A density of states near the Fermi level of 3.3 states/eV per atom, within 0.1 states/eV per atom, is wanted from one of 12 crystals that contain terbium. Calculations with PBE in VASP test the candidates one after another.

We already know the mean nearest-neighbour distances from earlier calculations. They are:

```
candidate           mean nearest-neighbour distance (Å)
TbNi4Si (Cmmm)                                    2.450
TbRhSi3 (I4mm)                                    2.492
TbY2ClO4 (P4/mmm)                                 2.364
TbO (rock salt)                                   2.437
TbTe (rock salt)                                  3.139
TbGa5Co (P4/mmm)                                  2.626
TbS (rock salt)                                   2.802
TbSe (rock salt)                                  2.931
TbInAu2 (Heusler)                                 3.049
TbTe (WC type)                                    3.176
Tb2BiO2 (I4/mmm)                                  2.526
Tb3Al (Cu3Au type)                                3.351
```

For crystals that contain terbium, earlier results show that a larger mean nearest-neighbour distance mostly goes with a higher density of states near the Fermi level. This guides the choice.

1. TbS is tried first. Its density of states near the Fermi level is 2.9 states/eV per atom.
2. This lies below the target. We move to a larger mean nearest-neighbour distance and pick TbSe (2.931 Å). It gives 2.9 states/eV per atom.
3. That is too low. So we take a crystal with a larger mean nearest-neighbour distance: TbInAu2, at 3.049 Å. It gives 1.6 states/eV per atom.
4. The result for TbInAu2 moved away from the target, against the rule of thumb. So mean nearest-neighbour distance is not all that counts. The search goes on. Since the value is too low, the next candidate has a larger mean nearest-neighbour distance. That is Tb3Al, with 3.351 Å. Its result is 4.2 states/eV per atom.
5. A linear estimate from the last two points gives a mean nearest-neighbour distance of about 3.246 Å. Of those left, TbTe (WC type) comes nearest, with 3.176 Å. It gives 3.3 states/eV per atom.

This is the crystal we looked for.